Using Quantum ESPRESSO 7.5 with PBEsol, several runs were made to find the biaxial strain in the (100) plane at which AlGa2P3 (Cmc2_1) has a minimum direct gap of 1.492 eV, allowing a difference of 0.008 eV. No settings other than 0, +0.8, +1.6 and +2.4 % can be used in the calculations.

Starting at +0.8 %, the calculated value is 1.552 eV. The value is above the target. Since a single run does not show the direction, a second run at +2.4 % is needed, and it gives 1.477 eV. The results at +0.8 % and +2.4 % are on either side of the target. The next run is therefore at +1.6 %, between them, and gives 1.519 eV. In the end, no setting meets the tolerance. The target of 1.492 eV is bracketed by the neighbouring settings +1.6 % and +2.4 %, of which +2.4 % is closer, giving 1.477 eV. If the result changes linearly between them, the target would be reached at about +2.11 %.

All of these runs are collected in the following table, in the order they were carried out.

```
strain (%)	minimum direct gap (eV)
0.8	1.552
2.4	1.477
1.6	1.519
```